Calculations in CP2K with PBE are used here. They should find the strain along [1-100] under uniaxial stress at which HfSiC2 (P3m1) reaches a band gap of 1.25 eV, within 0.01 eV. Only a limited set of settings is available. It consists of -2.4, -1.6, -0.8 and 0 %.

First try: -2.4 %. This gives 1.16 eV. Because the first run sat at the end of the range and came out too low, only one side can be searched. -1.6 % is tried next. It yields 1.20 eV.

Next comes a linear estimate. The last two runs point to about -0.60 %. At -0.8 %, the closest setting, the result is 1.26 eV. Close enough. The target of 1.25 eV is reached, and the search ends after three runs.